## Selecting one of the crystals of three elements by its volume per atom

Which of 13 crystals of three elements has a volume per atom of 17.9 Å³, within 1.0 Å³? The volume per atom is calculated for one candidate at a time, with PBE in the unnamed code.

The table below gives the known mean atomic mass of every candidate.

| candidate | mean atomic mass (u) |
|---|---|
| Ti2SnS (P6/mmm) | 61.63 |
| Hf2TaN2 (P-3m1) | 113.19 |
| TiSn3O8 (P-4m2) | 44.33 |
| Cd4Se3S (P3m1) | 89.83 |
| Ga4AsN3 (P-4m2) | 49.48 |
| Ca2Ru2Bi3 (P6/mmm) | 129.89 |
| Ag2PdS2 (I-4m2) | 77.26 |
| LaAl2Cl (P6/mmm) | 57.08 |
| BaCd3Se4 (P6/mmm) | 98.81 |
| CaScB2 (P4/mmm) | 26.66 |
| Fe3CoGe4 (C2/m) | 64.62 |
| Sb2Te3O2 (P-4m2) | 94.05 |
| Li3Ga2Sb3 (Pm-3m) | 65.69 |

In crystals of three elements, the mean atomic mass and the volume per atom mostly rise together, as earlier results show. Those with a higher mean atomic mass thus tend to have a larger volume per atom. This guided the search. The first candidate is TiSn3O8. Its volume per atom is 13.6 Å³. The result is below the target. So the next candidate has a higher mean atomic mass: LaAl2Cl, at 57.08 u. It gives 27.3 Å³. From the last two results, a linear estimate gives a mean atomic mass of about 48.33 u. The next candidate is Ga4AsN3, with 49.48 u. It gives 14.2 Å³. Of the values computed in three runs, the one for Ga4AsN3 (14.2 Å³) came closest. By those results and the search rule, the wanted crystal should have a mean atomic mass between 49.48 u and 57.08 u. No untried candidate falls there, so the search ends without a result.